A maximum gap near the Fermi level of 0.54 eV, with a tolerance of 0.01 eV, is to be found among 9 point defects in crystals that contain silicon. Each candidate is calculated separately with r2SCAN in GPAW 26.7.0.

Earlier calculations provide change in volume per atom for all candidates, as summarised below.

```
candidate,crystal structure,defect,change in volume (%)
Ru4Si3Ge,R3,"Ga-doped, cell of 32 atoms",-0.1
Si7Sn,Amm2,"Al-doped, cell of 32 atoms",-1.1
Si,C2/m,6.25% Ga,1.1
Si4Sn,C2/m,25% Bi,0.9
SiGe3,R3m,"Sb-doped, cell of 28 atoms",1.7
SiGe4,C2/m,16.7% Ga,0.5
Si11Ge,Pmm2,"As-doped, cell of 24 atoms",0.1
Si3Ge5,P3m1,3.33% Sb,1.2
SiGe2,P3m1,"Sb-doped, cell of 24 atoms",2.9
```

Previous results on point defects in crystals that contain silicon were used as a guide. For these, a larger change in volume per atom has mostly been accompanied by a larger maximum gap near the Fermi level. Starting with Sb-doped SiGe2, a value of 0.58 eV is found. This is too high, so a crystal with a smaller change in volume per atom is taken next: Sb-doped SiGe3, with a change in volume per atom of 1.7 %. It gives 0.56 eV. A straight line through the last two results puts the target at a change in volume per atom of about 0.5 %. Of the remaining candidates, SiGe4 with 16.7% Ga comes nearest (0.5 %), and it gives 0.54 eV. This crystal is thus the one that was sought, found after three runs.